### The pressure at which Zr2HfO6 (I4/mmm) reaches the target lattice parameter c

For Zr2HfO6 (I4/mmm), the lattice parameter c is to be brought to 15.0943 Å, within 0.0100 Å, by varying the pressure. Calculations with PBEsol in VASP supply the values. No setting other than 0, 3, 6 and 12 GPa is available for a run.

Run one is made at 0 GPa and gives 15.1555 Å. It is established that pressure usually shortens the lattice parameters. With the value so far too high, the search continues at 6 GPa. The result is 15.0448 Å. A straight line through the last two runs reaches the target at about 3.3 GPa. The nearest available setting is 3 GPa, which gives 15.0990 Å. The target was 15.0943 Å. This result is within the tolerance, so no further run is needed.